**Search over the biaxial strain in the (010) plane for a target volume per atom of Ru2SiGe (P2_1)**

The aim was to find the biaxial strain in the (010) plane at which the volume per atom of Ru2SiGe (P2_1) reached 13.4 Å³ within 0.1 Å³. This was determined from PET-OMAD-S+D3(BJ) calculations in UPET. The grid of settings comprised -1.2, 0, +1.2 and +2.4 % only.

A first calculation was made at 0 % and gave 13.0 Å³.
The run so far had given a value that was too low. The next setting, +1.2 %, was taken on the side indicated because stretching a crystal usually gives it more volume. It yielded 13.2 Å³.
The straight line through the previous two runs crossed the target at about +2.4 %. At +2.4 %, the setting nearest to this, the value was 13.4 Å³.
The result met the target of 13.4 Å³ within the tolerance, so no further runs were made.